WN (WC type): adjusting strain along [11-20] under uniaxial stress to obtain a required Fermi velocity

The aim is to find the strain along [11-20] under uniaxial stress at which WN (WC type) attains a Fermi velocity of 7.001 ×10⁵ m/s (tolerance 0.005 ×10⁵ m/s). Calculations with LDA in Elk are used to answer this. The geometries were not optimised in these runs but taken from relaxations performed with PBE. The runs were restricted to -1.5, -0.75, 0, +0.75 and +1.5 %, and no other settings can be evaluated.

The first run, at -0.75 %, gives 7.037 ×10⁵ m/s. This is too high. As a single run does not show which direction to take, a second run is made at -1.5 %. It gives 7.065 ×10⁵ m/s.

The straight line through the previous two results meets the target at about +0.21 %. Taking the nearest available setting, 0 %, the value obtained is 7.020 ×10⁵ m/s. From the last two runs, a linear estimate puts the target at approximately +0.63 %. The nearest setting that can be used is +0.75 %, which gives 7.004 ×10⁵ m/s. The target is thereby reached within the tolerance, which ends the search after a total of four runs.